Which biaxial strain in the (001) plane brings the mean nearest-neighbour distance of ZrSnPb2O6 (Cm) to 2.122 Å within 0.001 Å? Runs with SevenNet-0+D3(BJ) in SevenNet answer this. Calculations exist for -1.2, 0, +1.2 and +2.4 % and for no other settings.

A first calculation at +1.2 % returns 2.129 Å. So far the result is too high. We know that stretching a crystal usually moves its atoms apart. This points to -1.2 %, which gives 2.115 Å. A linear estimate from the last two runs points to about 0.0 %. We run the nearest setting, 0 %, and get 2.122 Å. This is within the tolerance, so the search ends.